Which of 12 crystals that contain lead comes to a longitudinal speed of sound of 4.654 km/s, within 0.090 km/s? Calculations with PBEsol in VASP 6.6.1, made one candidate at a time, answer this. Below, each candidate is listed with its mean atomic mass, which is already known.

| candidate | mean atomic mass (u) |
|---|---|
| PbSe (rock salt) | 143.09 |
| Si5PbC6 (P31m) | 34.97 |
| TiPbSeO2 (P4mm) | 73.21 |
| CdPb2Te3 (P-3m1) | 151.60 |
| Mg8GePb3 (Pm-3m) | 74.06 |
| LaAgPb2 (P4/nmm) | 165.29 |
| Ba2TiPbO6 (Amm2) | 62.57 |
| Pd6SnPb (Fm-3m) | 120.55 |
| ZnWPb2O6 (Fm-3m) | 75.96 |
| PbClF (P4/nmm) | 87.22 |
| AgPb (P4/mmm) | 157.53 |
| SrPbS2 (P4/mmm) | 89.73 |

For crystals that contain lead, earlier results indicate that the longitudinal speed of sound is mostly lower where the mean atomic mass is higher. I chose the candidates accordingly. A first calculation for Si5PbC6 gave 8.906 km/s. As the result was above the target, the next candidate needed a higher mean atomic mass. PbSe, with 143.09 u, gave 3.358 km/s. A straight line through the last two results put the target at a mean atomic mass of about 117.83 u. Of the remaining candidates, Pd6SnPb came nearest (120.55 u) and gave 4.486 km/s. With the result too low, a lower mean atomic mass was called for, and SrPbS2 (89.73 u) came next, giving 4.162 km/s. The result for SrPbS2 moved away from the target, against the rule of thumb, so the mean atomic mass is not all that counts. To bring the value up, I chose ZnWPb2O6, whose mean atomic mass is lower at 75.96 u. Its result was 4.735 km/s. That places the crystal within the tolerance, and the search among the candidates ended there.